**Selection of a crystal with a given elastic constant C12 from crystals of space group Fm-3m that contain fluorine**

The question is which of 12 crystals of space group Fm-3m that contain fluorine has an elastic constant C12 equal to 31 GPa to within 1 GPa. Candidates are calculated one after another with SevenNet-l3i5, using SevenNet.

The mean nearest-neighbour distance of each candidate, known from earlier calculations, is listed below.

\begin{tabular}{lr}
\hline
candidate & mean nearest-neighbour distance (Å) \\
\hline
RbKCa2F6 & 2.437 \\
Tl3RuF6 & 2.347 \\
Rb2CrAgF6 & 2.242 \\
Na6Te2ClO8F & 2.093 \\
HfZnF6 & 2.012 \\
Na6Se2ClO8F & 1.990 \\
Rb2KCrF6 & 2.262 \\
RbKMg2F6 & 2.216 \\
HfTaF6 & 2.055 \\
RbKCd2F6 & 2.429 \\
Rb2NaCrF6 & 2.212 \\
HfCrF6 & 2.023 \\
\hline
\end{tabular}

Among crystals of space group Fm-3m that contain fluorine, a larger mean nearest-neighbour distance has mostly gone with a lower elastic constant C12 in earlier results. The next candidate is chosen on this basis.

Starting with HfCrF6, the calculation yields an elastic constant C12 of 144 GPa.

Since the value exceeds the target, the search moves to a larger mean nearest-neighbour distance. RbKCa2F6, at 2.437 Å, gives 19 GPa.

A straight line through the last two results puts the target at a mean nearest-neighbour distance of about 2.397 Å. Of the remaining candidates, RbKCd2F6 (2.429 Å) comes nearest. It gives 31 GPa.

The result agrees with the target of 31 GPa within the tolerance. This crystal is therefore the one sought, found after three runs.